Which of the 13 crystals of three elements reaches a minimum direct gap of 5.046 eV, within 0.200 eV? To answer this, WC calculations in SIESTA 5.4.2 are run for one candidate at a time.

The table below lists the mean nearest-neighbour distance for each candidate, taken from earlier calculations.

| candidate | structure | mean nearest-neighbour distance (Å) |
|---|---|---|
| Cs2PtCl6 | Fm-3m | 2.6170 |
| CaHCl | P6_3/mmc | 2.4451 |
| Pb2SeS | P4/mmm | 3.0249 |
| AlIn3P4 | R3m | 2.4842 |
| Na2SO4 | Fddd | 1.7475 |
| KLiO | half-Heusler | 2.5016 |
| Na5LiS6 | Amm2 | 2.5058 |
| NaLaO2 | R-3m | 2.4779 |
| Ta3VO10 | Amm2 | 1.8209 |
| LuTaO4 | P2/c | 1.9694 |
| CsSnCl3 | cubic perovskite | 2.9833 |
| Sr3P2O8 | R-3m | 1.7688 |
| Rb2K3Cl5 | C2/m | 3.2188 |

Earlier results for crystals of three elements show that those with a larger mean nearest-neighbour distance mostly have a smaller minimum direct gap, and this guides the choice.

A first calculation, for Pb2SeS, yields a minimum direct gap of 0.217 eV.

Too low. Next comes Ta3VO10, whose mean nearest-neighbour distance is smaller, at 1.8209 Å, and its result is 2.004 eV.

Since the result is below the target, the next candidate has a smaller mean nearest-neighbour distance. The choice is Na2SO4 (1.7475 Å), which gives 5.054 eV.

Here the search stops, since this crystal meets the target within the tolerance.